Candidates are drawn from 10 crystals that contain antimony, and for each in turn the band gap is calculated with PBE+D3(BJ) in VASP. The aim is a value of 0.741 eV, within 0.060 eV. Values of the formation energy from earlier calculations are given for each candidate in the table below.

```
candidate  structure  formation energy (eV/atom)
GaSbSe3         Pnma                     -0.3642
CuSbPCl         P3m1                     -0.1748
GaInSbAs         R3m                     -0.0650
Mg3SbP          Cmme                     -0.3449
Cu2BiSbO4     P2_1/m                     -0.7645
GaSbS3          C2/m                     -0.4623
GaSbTeSe2         Cm                     -0.2517
CdPtSb3         I4mm                      0.0373
AuSbI2Cl2       P3m1                     -0.3106
SbSBr           Pnma                     -0.6227
```

For crystals that contain antimony, earlier calculations indicate that the band gap is mostly smaller where the formation energy is higher. The selection of candidates follows this trend.

Starting with SbSBr, one obtains 1.623 eV. The value lies above the target, so AuSbI2Cl2, whose formation energy of -0.3106 eV/atom is higher, is calculated next, giving 0.000 eV. Linear estimation from the last two results points to a formation energy near -0.4531 eV/atom. GaSbS3, whose formation energy is -0.4623 eV/atom, is the closest left, and it gives 1.532 eV. Drawing a straight line through the two latest results gives a formation energy of roughly -0.3840 eV/atom. GaSbSe3, with -0.3642 eV/atom, is nearest among those remaining and returns 0.756 eV. With the target of 0.741 eV met within the tolerance, the search ends here, after four runs, with this crystal.